Looking for the right transverse speed of sound among crystals of space group P-3m1

In this exercise, we search 10 crystals of space group P-3m1 for one with a transverse speed of sound of 3.26 km/s, to within 0.05 km/s. Each candidate is calculated separately with MACE-MPA-0+D3(BJ) in MACE.

Earlier calculations give the volume per atom of each candidate, listed in the table below.

| candidate | volume per atom (Å³) |
|---|---|
| LaIn2PO6 | 14.37 |
| LuYAl2O6 | 11.51 |
| Ce2SnO6 | 12.64 |
| LaYAl2O6 | 12.61 |
| Sr3SeO2 | 21.11 |
| Ba3Zr2TiO9 | 14.36 |
| ScGaCu2O4 | 12.09 |
| AlGaIn2O6 | 11.42 |
| LaLuAl2O6 | 12.22 |
| Ce2TiO6 | 11.99 |

For crystals of space group P-3m1, a larger volume per atom mostly goes with a lower transverse speed of sound, according to earlier results. This helps us decide which candidate to try.

Our first run is for Ce2SnO6, which gives 3.05 km/s.

The result is below the target. We therefore pick a crystal with a smaller volume per atom, LuYAl2O6 (11.51 Å³), and get 3.80 km/s.

Fitting a straight line through the last two results, the target lies near a volume per atom of 12.32 Å³. So we try LaLuAl2O6, with a volume per atom of 12.22 Å³, and obtain 3.18 km/s.

Drawing a straight line through the last two points, we expect the target at a volume per atom of about 12.13 Å³. We pick ScGaCu2O4, whose volume per atom of 12.09 Å³ is nearest, and get 2.83 km/s.

ScGaCu2O4 does not follow the rule of thumb and moves us away from the target. The volume per atom is only a rough guide, so we carry on. We need a higher result, which points to a smaller volume per atom. Ce2TiO6, with 11.99 Å³, gives 3.25 km/s.

That is close enough to the target of 3.26 km/s, so the search ends with this crystal after five runs.